## A target surface energy among films with (11-20) faces

I searched 15 films with (11-20) faces for a surface energy of 0.66 J/m², allowing 0.06 J/m² either way, calculating one candidate at a time with PET-OMat-S in UPET. Each candidate's mean nearest-neighbour distance is known from earlier calculations and is given in the following table.

```
candidate         crystal structure    film  mean nearest-neighbour distance (Å)
In2BSb2P(11-20)                P3m1   6.3 Å                                 2.36
AlBN2(11-20)                   P3m1   4.3 Å                                 1.58
CuAuSn2(11-20)                P-3m1   6.5 Å                                 2.68
LaRu3SiSb(11-20)              P-6m2   8.6 Å                                 2.60
Al2CO(11-20)                  P-6m2   6.9 Å                                 1.93
WN(11-20)                   WC type   7.1 Å                                 2.14
AgInTe2(11-20)                  R3m   4.7 Å                                 2.74
AlInO3(11-20)                   R3c   7.7 Å                                 1.91
Al2Ga3P4N(11-20)                R3m   7.5 Å                                 2.21
PdPtSi4(11-20)                 R-3m   6.5 Å                                 2.50
Al3GaSb4(11-20)                 R3m   8.8 Å                                 2.68
Al4C3(11-20)                   R-3m   8.3 Å                                 1.96
Na6SiTe(11-20)                P-6m2   8.0 Å                                 3.03
Si3C(11-20)                    P3m1  10.1 Å                                 2.00
TaNbCN(11-20)                   R3m   7.9 Å                                 2.13
```

I chose candidates using a trend from earlier results for films with (11-20) faces. Within this group, a larger mean nearest-neighbour distance is mostly accompanied by a lower surface energy.

The search began with Al2CO(11-20), which gave a surface energy of 1.32 J/m².

To bring the value down, I turned to a crystal with a larger mean nearest-neighbour distance. That was In2BSb2P(11-20), at 2.36 Å, which gave 0.26 J/m².

A linear estimate from the last two results points to a mean nearest-neighbour distance of about 2.20 Å. Among those left, Al2Ga3P4N(11-20) with 2.21 Å comes closest, and its result was 0.60 J/m².

That matches the target of 0.66 J/m² within the tolerance, which makes this crystal the one sought. The search took three runs.